# A worked search through crystals that contain gallium for a given minimum direct gap

Among 15 crystals that contain gallium, the one with a minimum direct gap of 3.5 eV is to be found, to within 0.1 eV. The candidates are calculated one at a time in Quantum ESPRESSO with LDA.

The volume per atom of each candidate is known from earlier calculations and is listed in the following table.

| candidate | structure | volume per atom (Å³) |
|---|---|---|
| GaAlP2 | R3m | 20.013 |
| Ga3AlAs4 | Cm | 22.131 |
| Al2Ga3As2P3 | R3m | 20.706 |
| ScAlGaN3 | P3m1 | 9.405 |
| YScGaN3 | Imm2 | 11.489 |
| ScGaN2 | P3m1 | 12.381 |
| GaAlSb2 | R3m | 28.052 |
| GaBSbP | P3m1 | 18.512 |
| ScZnGaO4 | R3m | 10.897 |
| Ga2S3 | Imm2 | 20.335 |
| Ga2CdS4 | I-4 | 21.223 |
| AlGaO3 | R3c | 8.886 |
| AlGa6InAs6P2 | Cm | 22.083 |
| GaAl3N4 | P3m1 | 10.465 |
| ScGaInN3 | C2/m | 10.851 |

Among crystals that contain gallium, a larger volume per atom has mostly been found together with a smaller minimum direct gap in earlier results. The search is guided by this rule. A value of 2.5 eV is obtained for ScGaN2, the first candidate. The value is too low. The next candidate is therefore AlGaO3, whose volume per atom of 8.886 Å³ is smaller, and 4.3 eV is found for it. A straight line through the last two results puts the target at a volume per atom of about 10.439 Å³. Of the remaining candidates, GaAl3N4 comes nearest, with 10.465 Å³, and gives 3.5 eV. With this crystal the target is reached, so no further candidates need to be calculated.